### Finding the share of S replaced by Te that gives GeS (rock salt) a target volume per atom

At which share of S replaced by Te does the volume per atom of GeS (rock salt) reach 27.10 Å³, within 0.40 Å³? You answer this with PBE calculations in VASP. You can run the calculation only at 0, 25, 50, 75 and 100 %.

A first calculation at 75 % gives 25.63 Å³.

The value is below the target. A single run gives no direction, so you try 50 % next and get 23.99 Å³.

A linear estimate from the last two runs points to about 97 %. You take the closest setting, 100 %, and get 27.10 Å³.

That meets the target within the tolerance. The search ends here, after three runs.